### Finding the pressure that gives Zr2HfTiO8 (P2) a chosen lattice parameter b

We look for the pressure that brings the lattice parameter b of Zr2HfTiO8 (P2) to 5.518 Å within 0.002 Å, calculating with PET-OMAD-S in UPET. The possible settings for a run are limited to 0, 1.5, 3 and 6 GPa, so the answer has to be found among these values.

Starting at 3 GPa, the result is 5.536 Å. The value so far is too high. Since pressure usually shortens the lattice parameters, the next run moves to 6 GPa, which gives 5.517 Å. With this the target of 5.518 Å is met within the tolerance, and the search is complete.